Searching crystals of space group P6_3/mmc for a target elastic constant C13

This section looks for a crystal among 10 crystals of space group P6_3/mmc whose elastic constant C13 is 199 GPa, within 7 GPa. Candidates are calculated one after another with PET-OMat-S in UPET.

The table below lists the mean nearest-neighbour distance of each candidate, taken from earlier calculations.

| candidate | mean nearest-neighbour distance (Å) |
|---|---|
| Li3Sb | 2.708 |
| Nb2GaC | 2.359 |
| WN | 2.185 |
| Mn2Mo | 2.445 |
| MnInPt | 2.728 |
| Zr2RuC | 2.437 |
| FeRu3 | 2.582 |
| SrLi4 | 3.052 |
| TaRuN2 | 2.181 |
| Li2InPb | 2.939 |

Earlier results for crystals of space group P6_3/mmc show that those with a larger mean nearest-neighbour distance mostly have a lower elastic constant C13. This guides the choice of candidates.

For Mn2Mo, the first candidate, the result is 186 GPa. The result falls short of the target. Moving to a smaller mean nearest-neighbour distance, the next candidate is Zr2RuC (2.437 Å), which gives 103 GPa. Contrary to the rule of thumb, Zr2RuC took the value further from the target. Clearly mean nearest-neighbour distance does not decide everything, and the search continues. With the result too low, WN follows, having a smaller mean nearest-neighbour distance of 2.185 Å. It gives 202 GPa. The search ends here, since this crystal meets the target of 199 GPa.